### The biaxial strain in the (100) plane at which TiSi (Cmmm) reaches the wanted Fermi velocity

We looked for the biaxial strain in the (100) plane that brings the Fermi velocity of TiSi (Cmmm) to 4.10 ×10⁵ m/s, with a tolerance of 0.01 ×10⁵ m/s, using PBE in GPAW 26.7.0. Only the settings 0, +1, +2 and +3 % were possible for the runs.

The run at 0 % comes out at 4.21 ×10⁵ m/s.

The value from the first run, at the extreme setting, was too high. With only one direction left to go, we moved on to +2 %. This run gave 4.10 ×10⁵ m/s.

This meets the target of 4.10 ×10⁵ m/s within the tolerance, which ends the search.